Calculations with PET-OMAD-S in UPET 0.3.1 were made one candidate at a time to find which of 13 crystals that contain gallium had a mean nearest-neighbour distance of 2.0591 Å, with a tolerance of 0.0200 Å. For every candidate, the mean atomic mass had been known beforehand. The values are given below.

```
candidate	mean atomic mass (u)
NbGaC2 (P-3m1)	47
CaGaN (P4/nmm)	41
GaIn4BAs6 (Cm)	82
Hf3Ga2Cu4 (P-62m)	103
Sc2Ga5InN8 (P-42m)	42
Al3GaSb3As (R3m)	74
Ga6Sb2As3P (Cm)	76
GaInB2As4 (P4/mmm)	63
GaCu6Sn (Pmm2)	71
AlGaSeS2 (Cm)	48
LiGaGe (P6_3mc)	50
AlGaInN3 (P3m1)	42
AlGaIn4P6 (P3m1)	62
```

For crystals that contain gallium, earlier work had found that the mean nearest-neighbour distance tended to be larger when the mean atomic mass was higher. This served as a guide in choosing candidates.

A first calculation, for CaGaN, gave a mean nearest-neighbour distance of 2.0271 Å. As the value was below the target, Sc2Ga5InN8 was calculated next, having a higher mean atomic mass, 42 u. It gave 1.9898 Å. The calculation for Sc2Ga5InN8 went against the rule of thumb and led away from the target. Evidently more than the mean atomic mass mattered. The search went on. Since the result was too low, the search moved to NbGaC2, a crystal with a higher mean atomic mass of 47 u. Its value was 2.0587 Å. This crystal was therefore the one sought, and the search ended after three runs.